Biaxial strain in the (110) plane needed for a target volume per atom of Li2Se (antifluorite)

Aim: find the biaxial strain in the (110) plane at which the volume per atom of Li2Se (antifluorite) reaches 18.224 Å³, within 0.020 Å³. Calculations with PBE in CP2K 2026.2 answer this. The available settings are 0, +0.5, +1 and +1.5 %. No other setting can be run.

Run 1 is at +1 %. It gives 18.356 Å³. Result so far: too high. From physics, stretching a crystal usually gives it more volume. The search therefore continues with 0 %, which gives 18.075 Å³. From the last two runs, a straight line puts the target at about +0.53 %. At +0.5 %, the closest setting, the run gives 18.215 Å³. The result is close enough to the target. No further run is needed.

The table gives every run in sequence.

| strain (%) | volume per atom (Å³) |
|---|---|
| 1 | 18.356 |
| 0 | 18.075 |
| 0.5 | 18.215 |